I looked for the pressure at which the mean nearest-neighbour distance of In3Ni2Cu3Pd4 (P3m1) reaches 2.557 Å, within 0.002 Å, by calculating it with r2SCAN in VASP 6.6.1. Only 0, 3, 6 and 9 GPa can be used as settings.

At 0 GPa, the first calculation yields 2.584 Å. At this point the result was too high. It is known that pressure usually brings the atoms closer together, so the next run used 3 GPa and gave 2.569 Å. A straight line through the last two runs reaches the target at about 5.4 GPa. The nearest available setting is 6 GPa, which gives 2.556 Å. This falls within the tolerance, which ends the search after three runs.